Selecting from crystals that contain indium by density of states near the Fermi level

We search 8 crystals that contain indium for one with a density of states near the Fermi level of 0.328 states/eV per atom to within 0.010 states/eV per atom. Candidates are calculated one after another using LDA in Elk 10.4.9. All structures used here were relaxed beforehand with PBE+D3(BJ). As a guide, the known values of the mean atomic mass are listed below for each candidate.

| candidate | mean atomic mass (u) |
|---|---|
| In2Te3 (R-3m) | 122.5 |
| InSe (zinc blende) | 96.9 |
| InTe (rock salt) | 121.2 |
| InAuSeS (P3m1) | 105.7 |
| InSe (NiAs type) | 96.9 |
| VInP2Br2 (P-6m2) | 64.6 |
| InS (zinc blende) | 73.4 |
| InSe (rock salt) | 96.9 |

The choice of the next candidate follows a tendency seen in earlier results for crystals that contain indium, where a higher mean atomic mass mostly goes with a lower density of states near the Fermi level.

The first candidate is InAuSeS, with a density of states near the Fermi level of 0.164 states/eV per atom. This is too low, so a crystal with a lower mean atomic mass comes next: InS, whose mean atomic mass is 73.4 u. It gives 0.585 states/eV per atom. The result lies above the target. Moving to a higher mean atomic mass, we calculate InSe (NiAs type) (mean atomic mass 96.9 u) and find 0.323 states/eV per atom. No further crystals need to be examined, since this one meets the target within the tolerance.